I ran EAM in LAMMPS to find the strain along [0001] under uniaxial stress at which Co2Ni2CuPd (P3m1) reaches a volume per atom of 11.993 Å³. The tolerance was 0.010 Å³. I can only run it at -2, -1, 0, +1 and +2 %.

Starting at +2 %, I got 12.084 Å³. The current value is too high. The relevant fact here is that stretching a crystal usually gives it more volume. Following it, the next setting is 0 %. That run gives 11.960 Å³. Drawing a straight line through the last two points puts the target near +0.5 %. The nearest setting I can use is +1 %. It gives 12.021 Å³. The target of 11.993 Å³ lies between the results for 0 % and +1 %. These two are neighbouring settings. Neither result is within the tolerance. The closer one is +1 %, with 12.021 Å³. A straight line between the two results would reach the target at about +0.5 %.